**Pressure that gives Cs2NaYCl6 (Fm-3m) the wanted mean nearest-neighbour distance**

This run series determines the pressure at which the mean nearest-neighbour distance of Cs2NaYCl6 (Fm-3m) reaches 2.8079 Å, within 0.0020 Å. Each run is a PET-OMAD-S calculation in UPET. Calculations are restricted to the settings 0, 0.5, 1 and 1.5 GPa.

The search starts at 0 GPa. The result is 2.8487 Å.

The value so far is too high. Since pressure usually brings the atoms closer together, the next setting is taken from the side this points to. That setting is 0.5 GPa. It gives 2.8332 Å.

A straight line through the last two runs reaches the target at about 1.32 GPa. The nearest available setting is 1.5 GPa. The run at 1.5 GPa gives 2.8072 Å.

This meets the tolerance. The workflow ends the search.